At which strain along [100] under uniaxial stress does the uniaxial stress of Al3Ga3AsP5 (Pmm2) reach −0.6 GPa, within 0.1 GPa? Answered by PET-MAD-S 1.6 calculations in UPET. Runs are possible only at -1, -0.5, +0.5 and +1 %.

The first setting, +0.5 %, gives 0.6 GPa.

Because more stretching needs more tensile stress and the current value is too high, −0.5 % is tried next. It gives −0.6 GPa.

This lies within tolerance. No further runs are needed.